Which of 12 crystals that contain aluminium has a band gap of 2.695 eV, within 0.300 eV? I calculated the band gap with GLLB-SC in GPAW 26.7.0, one candidate at a time. For the structures I relied on a prior relaxation with r2SCAN. The known mean atomic mass of the candidates is as follows.

```
candidate	structure	mean atomic mass (u)
AlB2N3	Cmc2_1	15
AlAs	zinc blende	51
YAlO3	Imma	33
Al2SbP	R3m	52
AlGa2Sb3	P3m1	89
Al2GaAs3	I-4m2	58
Al5GaP6	Cm	33
AlGa3Sb4	P3m1	90
ScAl2GaO6	P-3m1	26
Al2GaInN4	Pm	37
AlInAsP	P3m1	62
Al3InAs4	Pm	62
```

For crystals that contain aluminium, earlier results indicate that a higher mean atomic mass mostly goes with a smaller value of band gap, and I chose the candidates with this in mind.

1. My first calculation was for ScAl2GaO6. The result is 5.855 eV.
2. That is too high, so I turned next to a crystal with a higher mean atomic mass: Al2GaAs3, whose mean atomic mass is 58 u. It gives 2.202 eV.
3. A straight line through the last two results puts the target at a mean atomic mass of about 54 u. Of the remaining candidates, Al2SbP comes nearest, at 52 u. It gives 1.218 eV.
4. Here the result for Al2SbP went against the rule of thumb, away from the target. Since the mean atomic mass does not settle it, the search continues. Since the result is too low, the next candidate has a lower mean atomic mass. I chose Al2GaInN4 (37 u), which gives 3.062 eV.
5. The result lies above the target, so the next candidate was AlAs, with a higher mean atomic mass of 51 u. Its result is 2.514 eV.

So this is the crystal that the search was meant to find, reached after five runs.